Among 11 crystals that contain boron, which reaches a density of states near the Fermi level of 0.400 states/eV per atom to within 0.020 states/eV per atom? Quantum ESPRESSO calculations with r2SCAN, one candidate at a time, will tell. All crystal structures had been relaxed with PBEsol before these calculations.

For all candidates, the mean atomic mass is known in advance:

| candidate | mean atomic mass (u) |
|---|---|
| OsB2 (P6_3/mmc) | 71 |
| Ni6Si2B (P-62m) | 47 |
| RuWMoB2 (Cmmm) | 80 |
| CsB3C5 (Amm2) | 25 |
| BaB3C5 (Amm2) | 26 |
| LaB6 (Pm-3m) | 29 |
| FeNi3B2 (Fmm2) | 42 |
| ScTaB2 (Pmn2_1) | 62 |
| RbB3C5 (Amm2) | 20 |
| MnCoB2 (Pmn2_1) | 34 |
| BN (WC type) | 12 |

Earlier results for crystals that contain boron show that those with a higher mean atomic mass mostly have a higher density of states near the Fermi level. This guides the choice of candidates.

The calculation for RbB3C5, the first candidate, yields 0.170 states/eV per atom. The result is below the target. We move to a higher mean atomic mass and take Ni6Si2B (47 u), which gives 0.405 states/eV per atom. The crystal fits the target 0.400 states/eV per atom. The search is finished.